This entry searches 13 crystals of three elements for an effective electron mass of 0.64 mₑ within 0.02 mₑ, calculating one candidate at a time by r2SCAN+D3(BJ) in the unnamed plane-wave code. The minimum direct gap of each candidate is known from earlier calculations and is listed below.

```
candidate,structure,minimum direct gap (eV)
Zr3HfSe12,Cm,0.9
ScInN2,Pmn2_1,2.0
Al4Se3S,P3m1,2.7
AlIn3N4,Pm,0.8
Bi4Sb2Te9,C2/m,0.6
ZnSn3O4,Pmm2,1.9
Al8Se5S3,P3m1,2.7
ScInSe3,P3m1,1.6
SiSeS,P3m1,1.8
Na6CdI8,Fm-3m,3.0
Li2SO4,P2_1/c,7.1
MgHgTe2,I-42d,1.3
Al3Ga2As5,R3m,1.6
```

In earlier results for crystals of three elements, crystals with a larger minimum direct gap mostly had a larger effective electron mass. I rely on this when picking the next candidate.

The first candidate is Al4Se3S, and its effective electron mass comes out as 0.50 mₑ.

The result stays under the target, so the next candidate should have a larger minimum direct gap. For Na6CdI8, with 3.0 eV, I get 0.44 mₑ.

Contrary to the rule of thumb, Na6CdI8 lands further from the target. The minimum direct gap evidently does not decide everything, and the search goes on. Since the result lies below the target, I choose a candidate with a larger minimum direct gap. It is Li2SO4 (7.1 eV), and the result is 0.63 mₑ.

This is the crystal I was looking for.